Which of 9 crystals of two elements has a Debye temperature of 176.77 K, within 20.00 K? Candidates are calculated one at a time with PBEsol using VASP 6.6.1. The mean atomic masses of all candidates are known in advance. They are shown below.

| candidate | structure | mean atomic mass (u) |
|---|---|---|
| ScN | rock salt | 29.5 |
| Si3Pb | Fmm2 | 72.9 |
| Ni7Si4 | P-6m2 | 47.6 |
| NbO | Pm-3m | 54.5 |
| NbSe | NiAs type | 85.9 |
| CdTe | P6_222 | 120.0 |
| Ga2O3 | R-3c | 37.5 |
| Mg3Be | P6_3/mmc | 20.5 |
| NiSe | rock salt | 68.8 |

Among crystals of two elements, a higher mean atomic mass usually goes with a lower Debye temperature. The search uses this to pick the next candidate.

The first candidate is NiSe. Its Debye temperature comes out as 305.38 K. The value exceeds the target. The search moves to a higher mean atomic mass. NbSe has 85.9 u and gives 409.50 K. The result for NbSe moved away from the target, against the rule of thumb. So the mean atomic mass is not all that counts. The search goes on. To bring the value down toward the target, CdTe was taken next for its higher mean atomic mass of 120.0 u. The result was 174.05 K. This matches the target of 176.77 K within the tolerance. The search ends with this crystal.